The question now is at which biaxial strain in the (0001) plane the in-plane stress of ZnS (P6_3mc) reaches 2.04 GPa, to within 0.20 GPa. I answer it with PBE calculations in VASP. The runs I have available cover -1.6, -0.8, +0.8 and +1.6 % and nothing in between.

At -1.6 % I obtain -2.48 GPa. The current result is too low. I use the fact that more stretching needs more tensile stress, so +0.8 % is the natural next step. It gives 1.09 GPa. The linear estimate from the last two runs is about +1.44 %. The nearest setting I can use is +1.6 %, and there I obtain 2.18 GPa. This is close enough to the target of 2.04 GPa, and the search ends after three runs.